I used PBEsol in Quantum ESPRESSO 7.5 to find which of 14 crystals that contain hydrogen reaches an electronic permittivity of 5.061. The tolerance was 0.060, and each run covered one candidate. Here is the minimum direct gap of each candidate, taken from earlier calculations.

```
candidate,minimum direct gap (eV)
K2PtH4 (I4/mmm),2.654
MgAgHBr2 (Pmmm),2.219
AlHO2 (Pmn2_1),6.010
NaHF2 (R-3m),7.017
LaH2F (P6/mmm),2.335
Ba2H3NO6 (P-62m),2.622
CsH (CsCl type),2.544
AlHO2 (Pa-3),5.388
Na2LiAlH6 (Fm-3m),2.629
Sr2H2BrCl (P4mm),3.667
LiH2N (I-4),3.449
CaHF (half-Heusler),4.955
SrH2 (Pnma),3.671
CsSrH3 (cubic perovskite),2.534
```

The choice was guided by earlier results for crystals that contain hydrogen. In those, a larger minimum direct gap mostly came with a lower electronic permittivity. The search began with AlHO2 (Pa-3). That gives 3.463. That is too low. So the next candidate has a smaller minimum direct gap: LaH2F, at 2.335 eV. It gives 3.988. This falls short. MgAgHBr2 has a smaller minimum direct gap, 2.219 eV, so I tried it next. It gives 5.071. This is the one. The search among the crystals stops here.